Finding the thickness of a film with (010) faces that gives NaHO (P2_1/m) a chosen ionisation energy

Which thickness of a film with (010) faces gives NaHO (P2_1/m) an ionisation energy of 3.986 eV, within 0.030 eV? To find out, we calculate the ionisation energy with PBEsol in the unnamed plane-wave code at several settings. The choice is restricted to 5.1, 8.4, 11.8 and 15.2 Å, since these are the only settings at which a run can be made.

At 15.2 Å, the starting point, the result is 3.722 eV.

An extreme setting was used first, and it produced a value below what we want. The search can only go one way from there. The next run, with 11.8 Å, gives 3.967 eV. This meets the tolerance, and no further runs are needed.